## A screen of crystals of space group P6_3mc by volume per atom

This brief searches 9 crystals of space group P6_3mc for one whose volume per atom is 25.689 Å³, to within 0.500 Å³. Each candidate is calculated in turn with PBE+D3(BJ), using VASP. For every candidate, the mean atomic mass is known in advance and given below.

```
candidate  mean atomic mass (u)
AlGaBP3                      33
HfS2                         81
GaTlTeSe                    120
MoPBr                        69
In2SeS                       85
TiTeSe                       85
SnTeS                        93
AlGaBN3                      25
AlGaBAs3                     55
```

Earlier results indicate that, for crystals of space group P6_3mc, the volume per atom is mostly larger where the mean atomic mass is higher. The choice of candidates follows this pattern. The first candidate is AlGaBAs3, and its volume per atom comes out as 17.850 Å³. The value falls short of the target, so the next choice is SnTeS, whose mean atomic mass is higher at 93 u. Its result is 25.716 Å³. This is the crystal that was sought, and no further candidates need to be checked.